We search 8 sheets that contain rhenium for one with a work function of 4.190 eV within 0.010 eV, calculating the work function with PBE+D3(BJ) in VASP for one candidate at a time. Earlier calculations provide the mean nearest-neighbour distance for every candidate, as the following table shows.

```
candidate          form  mean nearest-neighbour distance (Å)
ReWS4          2 layers                                2.392
Ta2ReMoS8  single layer                                2.416
ReMoSe4        2 layers                                2.514
ReMoSe2S2  single layer                                2.431
ReMoS4     single layer                                2.390
ReWSe4         2 layers                                2.518
ReSeS          2 layers                                2.443
ReMo2S6    single layer                                2.383
```

For sheets that contain rhenium, earlier results link a larger mean nearest-neighbour distance to a smaller work function in most cases, which directs the search.

We start with ReMoSe2S2, whose work function comes out at 4.308 eV. Since the result is too high, the next candidate has a larger mean nearest-neighbour distance. For ReSeS (2.443 Å), we obtain 4.185 eV. This crystal is the one sought, and the search ends.